Finding a target ionisation energy among films with (100) faces that contain oxygen

We are looking among 13 films with (100) faces that contain oxygen for one with an ionisation energy of 7.7 eV, give or take 0.2 eV. Candidates are calculated one by one with r2SCAN in VASP 6.6.1. Here is the mean nearest-neighbour distance of each candidate, taken from earlier calculations:

```
candidate       crystal structure    film  mean nearest-neighbour distance (Å)
Sr2HfSnO6(100)               I4/m   5.7 Å                               2.0828
Sr2TiSnO6(100)             P4/mbm  11.3 Å                               2.0374
SiO2(100)                  rutile   6.3 Å                               1.7209
HfSnO4(100)                  Cmmm  10.2 Å                               2.0158
CsAuO(100)                   Cmcm   8.7 Å                               2.3364
LaScAl2O6(100)               Imm2   8.0 Å                               1.9441
SnSiO4(100)                Pmn2_1   5.9 Å                               1.7599
Bi2O3(100)                 P2_1/c  10.8 Å                               2.1557
Mg4ZnO5(100)                 C2/m   8.6 Å                               1.9572
SnO2(100)                  rutile  12.1 Å                               2.0385
Ca4Bi2O(100)               I4/mmm   9.4 Å                               2.6990
GeSnO4(100)                 I-4m2   5.9 Å                               1.8791
LaTi2TaO8(100)              I-4m2  10.6 Å                               1.8701
```

Among films with (100) faces that contain oxygen, those with a larger mean nearest-neighbour distance mostly have a lower ionisation energy, judging by earlier results. That shapes which candidate we try. The first candidate is LaTi2TaO8(100), and its ionisation energy comes out at 7.0 eV. Below target, so on to SnSiO4(100), where the mean nearest-neighbour distance is smaller (1.7599 Å). It gives 7.8 eV. The search is done, since this crystal is the match. Total: two runs.